**GaBPN (P3m1): biaxial strain in the (0001) plane required for a given Young's modulus**

At which biaxial strain in the (0001) plane does the Young's modulus of GaBPN (P3m1) come to 274.8 GPa, within 3.0 GPa? This is determined by calculations with PBEsol in Quantum ESPRESSO 7.5. The search is confined to -3, -1.5, 0, +1.5 and +3 %, since runs are possible at these settings only.

At −1.5 %, the first calculation yields 302.4 GPa.

Too high. With one point the trend is unknown, so +1.5 % is tried next, giving 274.4 GPa. This agrees with the target within tolerance, which ends the search.